Let me now determine at which thickness of a film with (100) faces the density of states near the Fermi level of TiAg (P4/nmm) equals 0.83 states/eV per atom to within 0.02 states/eV per atom. I calculate it with RPBE, running SIESTA. For the structures I relied on a prior relaxation with PBEsol, a separate method from the one behind these numbers. I can only run the calculation at 4.3, 5.7, 7.2 and 8.6 Å, so I will restrict the search to these settings.

Starting at 7.2 Å, I find 0.88 states/eV per atom. That is too high, and a single run does not tell me which way to go, so I try 5.7 Å next. This gives 1.06 states/eV per atom. The last step went the wrong way, so I try 8.6 Å, on the other side. It gives 0.83 states/eV per atom. This is close enough to the target of 0.83 states/eV per atom, and the search ends after three runs.